**Searching among indium-doped crystals for a given substitution energy**

The question is which of 14 indium-doped crystals reaches a substitution energy of 1.78 eV, within 0.09 eV. We answer it by calculating one candidate after the other with PET-OMat-S in UPET 0.3.1. Earlier calculations have already provided the change in volume per atom for all candidates. They are collected in the following table.

| candidate | crystal structure | defect | change in volume (%) |
|---|---|---|---|
| MgCdSeS | P3m1 | In-doped, cell of 36 atoms | 0.38 |
| GaAl3N4 | P3m1 | In-doped, cell of 32 atoms | 2.20 |
| TiNb2MoSi8 | C222 | In-doped, cell of 24 atoms | 2.87 |
| Pb3SeS2 | P-3m1 | In-doped, cell of 24 atoms | −1.15 |
| Si7Ge | Pm | In-doped, cell of 32 atoms | 1.66 |
| Ba2TiSnO6 | Fm-3m | In-doped, cell of 40 atoms | 0.84 |
| GeSiC2 | P-4m2 | In-doped, cell of 32 atoms | 2.35 |
| Cd2TeSe | P-4m2 | In-doped, cell of 32 atoms | 0.58 |
| NaSnN | P6_3mc | In-doped, cell of 24 atoms | 0.13 |
| Ta2O5 | C2/c | In-doped, cell of 28 atoms | 3.06 |
| Si3Ge3N8 | P-6 | In-doped, cell of 28 atoms | 3.34 |
| CoSi | P2_13 | In-doped, cell of 32 atoms | 2.92 |
| Cu2AgSn | P-6m2 | In-doped, cell of 32 atoms | 0.05 |
| KHgSb | P-6m2 | In-doped, cell of 24 atoms | 1.40 |

Earlier results for indium-doped crystals show that those with a larger change in volume per atom mostly have a higher substitution energy. We use this to guide the choice. Starting with In-doped Ta2O5, we obtain 8.61 eV. The result is above the target. We therefore try In-doped Pb3SeS2, with a smaller change in volume per atom of −1.15 %, and obtain 0.51 eV. The result is below the target. We therefore try In-doped Cu2AgSn, with a larger change in volume per atom of 0.05 %, and obtain 0.09 eV. The value for In-doped Cu2AgSn lies further from the target, which the rule of thumb did not predict. So the change in volume per atom is not all that matters, and we go on. Since we are below the target, we choose a crystal with a larger change in volume per atom. In-doped KHgSb, at 1.40 %, gives 0.29 eV. Since we are below the target, we choose a crystal with a larger change in volume per atom. In-doped GeSiC2, at 2.35 %, gives 2.41 eV. A straight line through the last two results puts the target at a change in volume per atom of about 2.07 %. Among the crystals left, In-doped GaAl3N4 comes nearest, with 2.20 %, and it gives 1.84 eV. This value is within the tolerance, so this crystal is the one we wanted.